## Adjustment of pressure to obtain a given bulk modulus in LiBr (rock salt)

For LiBr (rock salt), the pressure is sought at which the bulk modulus equals 40.77 GPa, with a tolerance of 4.00 GPa. The values are obtained from calculations with PBEsol in Quantum ESPRESSO 7.5. The set of permitted settings comprises 0, 5, 10 and 15 GPa and nothing beyond these.

The first run, at 10 GPa, gives 68.34 GPa. The value exceeds the target, but one run gives no indication of the direction to take. A second run at 5 GPa gives 49.46 GPa.

Since the previous change was in the right direction but too small, the setting is advanced to 0 GPa, where the result is 28.88 GPa. Although the results for the adjacent settings 0 GPa and 5 GPa enclose the target of 40.77 GPa, both lie outside the tolerance. Of the two, 5 GPa gives the closer value, 49.46 GPa. On a linear interpolation the target would be reached at about 2.9 GPa.

The runs described above are listed in the following table in the order in which they were carried out.

| pressure (GPa) | bulk modulus (GPa) |
|---|---|
| 10 | 68.34 |
| 5 | 49.46 |
| 0 | 28.88 |